Which of 13 crystals of space group Cm has an effective hole mass of 2.52 mₑ, within 0.10 mₑ? To find out, the effective hole mass is calculated with PBEsol in CP2K for one candidate at a time.

Earlier calculations provide the minimum direct gap of every candidate. These values are collected in the following table.

```
candidate    minimum direct gap (eV)
LaY2Al3O9                        2.1
YScTa2O8                         3.9
Zn2Cd2SeS3                       1.1
Pt2Sn2SeS7                       0.8
AlGaInAs3                        0.5
Al2InSbAs2                       0.6
Al4Sb2AsP                        0.9
AlGa4InN6                        1.5
Sc2AlGaS5O                       0.6
Al3Ga2InSb6                      0.4
Ta3SbN4O4                        2.2
TaNb2VO10                        1.0
ScIn3O6                          1.7
```

Among crystals of space group Cm, a larger minimum direct gap mostly goes with a larger effective hole mass, as earlier results show. This tells us which candidates to try first.

We begin with Ta3SbN4O4, whose effective hole mass comes out at 1.20 mₑ. To raise the value, the next candidate is YScTa2O8, with a larger minimum direct gap, namely 3.9 eV. Its result is 2.59 mₑ. The result agrees with the target within the tolerance, so the search ends with this crystal.